The biaxial strain in the (0001) plane that brings the band gap of Al3Ga5Se6S2 (P3m1) to 0.368 eV ± 0.030 eV is sought, using LDA in CP2K. Structural relaxation was done separately, with PBE+D3(BJ), before these runs. Permitted settings for the runs are -1, 0, +1 and +2 %. Intermediate values are not available.

At 0 %, the result is 0.805 eV.

This is too high, and one run does not show which direction lowers it. A second run at +1 % gives 0.588 eV.

A straight-line estimate gives about +2.0 %. The nearest setting, +2 %, yields 0.387 eV.

This is close enough to 0.368 eV. The search is complete.